Search over thickness of a film with (100) faces for a target mean nearest-neighbour distance in GaAg2BS4 (I-4)

We looked for the thickness of a film with (100) faces at which GaAg2BS4 (I-4) has a mean nearest-neighbour distance of 2.1083 Å, to within 0.0004 Å, using PBEsol in the unnamed code. Runs were only possible at 5.5, 8.2, 11 and 13.7 Å.

We started at 13.7 Å, which gave 2.1096 Å.
After the first run at the end of the range gave too high a value, the only settings left were on one side of it. We ran 11 Å next. The result was 2.1085 Å.
With that, the target was met and the search was closed.